The task is to find the biaxial strain in the (111) plane at which Ge7C (P-43m) has a mean nearest-neighbour distance of 2.2313 Å, within 0.0020 Å. The calculations use PBEsol in CP2K. Runs are possible only at -1.6, -0.8, 0, +0.8 and +1.6 %.

The first run is at 0 % and gives 2.2532 Å.

So far the value is too high. It is known that stretching a crystal usually moves its atoms apart. This points to −1.6 % as the next setting. The result is 2.2313 Å.

This is within the tolerance of the target. The search ends with two runs in total.